**Search among crystals of space group P-42m for a given minimum direct gap**

Sought: which of 9 crystals of space group P-42m has a minimum direct gap of 0.86 eV, within 0.10 eV. The minimum direct gap is calculated with PBE in CP2K, one candidate at a time. The candidates and their mean nearest-neighbour distance, taken from earlier calculations:

```
candidate,mean nearest-neighbour distance (Å)
ScAl2GaN4,1.9519
ScAlGa2N4,1.9567
Zr2HfTiSe8,2.5993
YGa2InN4,2.0681
YAlGa2N4,1.9938
Zr3HfSe8,2.6909
Zr3HfS8,2.5448
Zr3HfO8,2.0689
Y2ScAlN4,2.0707
```

Among crystals of space group P-42m, a larger mean nearest-neighbour distance has mostly gone with a smaller minimum direct gap in earlier results. The choice is guided by this.

The search starts with ScAlGa2N4, for which a minimum direct gap of 2.70 eV is obtained. The value lies above the target. A larger mean nearest-neighbour distance is therefore sought, and Zr2HfTiSe8, at 2.5993 Å, gives 0.21 eV. To bring the result up, Zr3HfS8 is calculated next, with a smaller mean nearest-neighbour distance of 2.5448 Å. It gives 0.92 eV. This crystal matches the target, so the search is stopped. Total: three runs.